Among 13 crystals that contain gold, which one reaches a maximum zone-centre phonon frequency without LO shift of 262 cm⁻¹ within 20 cm⁻¹? The maximum zone-centre phonon frequency without LO shift is calculated for a single candidate at a time, using SevenNet-l3i5 in SevenNet 0.13.0. From earlier calculations, the mean nearest-neighbour distance of each candidate is already known, and the table below lists these values.

| candidate | structure | mean nearest-neighbour distance (Å) |
|---|---|---|
| InAg2AuPd | R3m | 2.8439 |
| NaAuSe | Cmme | 2.5539 |
| LiAu7O4 | C2/m | 1.9853 |
| CaLiAlAu | F-43m | 2.9110 |
| AgAuO2 | R-3m | 2.1304 |
| AuPdSnSb | P3m1 | 2.7948 |
| Ni3Au | R-3m | 2.5242 |
| MgAu4Ge | P-6m2 | 2.7326 |
| Cu5AuSn6 | P-3m1 | 2.6430 |
| LiAuB2C2 | P-3m1 | 1.8850 |
| Li2Zn2AgAu | P-6m2 | 2.6089 |
| InAuSe | P4/mmm | 2.8397 |
| Al2AgAuO4 | P-6m2 | 1.9898 |

Earlier results for crystals that contain gold show that those with a larger mean nearest-neighbour distance mostly have a lower maximum zone-centre phonon frequency without LO shift, and we use this to guide the choice.

We start with LiAu7O4, which gives 652 cm⁻¹.

Too high, so we move to a larger mean nearest-neighbour distance and try Ni3Au (2.5242 Å). Its result is 296 cm⁻¹.

Drawing a straight line through the last two points, we expect the target at a mean nearest-neighbour distance of roughly 2.5757 Å. NaAuSe, with 2.5539 Å, is nearest among those left. Its result is 258 cm⁻¹.

The value agrees with the target within the tolerance, and the search is complete after three runs.